Among 13 crystals of space group Ccc2 that contain oxygen, one with a formation energy of -2.141 eV/atom is sought. The tolerance is 0.030 eV/atom. Candidates are calculated one after another with PBE+U in VASP.

The table below lists the known mean atomic mass of each candidate.

```
candidate  mean atomic mass (u)
FeHgBO4                   47.32
CaCrBO4                   23.84
MgCrBO4                   21.59
SrNiBO4                   31.59
CaCoCO4                   25.00
CaNiBO4                   24.80
CaFeBO4                   24.39
SrNiCO4                   31.76
CaMnBO4                   24.26
CaMnCO4                   24.43
SrCrBO4                   30.63
CrCdBO4                   34.17
SrVBO4                    30.48
```

Within crystals of space group Ccc2 that contain oxygen, the formation energy is mostly higher where the mean atomic mass is higher. This rule from earlier results directs the search.

CaNiBO4 is calculated first. It gives -2.355 eV/atom. The result is too low. So the search turns to a higher mean atomic mass. The choice is SrVBO4, at 30.48 u. Its result is -2.892 eV/atom. Contrary to the rule of thumb, SrVBO4 moved the result away from the target. Other factors besides the mean atomic mass play a part. The search goes on from here. Since the result is too low, the next candidate has a higher mean atomic mass. It is FeHgBO4, whose mean atomic mass is 47.32 u. The calculation gives -1.747 eV/atom. The result is too high. So the search turns to a lower mean atomic mass. The choice is CrCdBO4, at 34.17 u. Its result is -2.084 eV/atom. The last two results define a straight line. It reaches the target at a mean atomic mass of about 31.95 u. SrNiCO4 is nearest among those left, at 31.76 u, and it gives -2.122 eV/atom. This is within the tolerance. This crystal is the one sought.